Suppose we need the mean nearest-neighbour distance of MgZnSeS (P3m1) to be 2.3941 Å, within 0.0006 Å. We find the strain along [0001] under uniaxial stress that achieves this by calculating with PET-OMAD-S in UPET at one setting after another. The calculations can only be run at the following settings: -0.8, 0, +0.8 and +1.6 %.

The first run, at +0.8 %, gives 2.4017 Å.
The result so far is too high. Since stretching a crystal usually moves its atoms apart, the next setting should lie on the side that corrects this, so we ran 0 %, which gave 2.3979 Å.
Drawing a straight line through the last two results, we expect the target near -0.80 %. We take the closest setting we can, -0.8 %, and get 2.3940 Å.
That is close enough to the target of 2.3941 Å, and no further runs were needed. In total the search took three runs.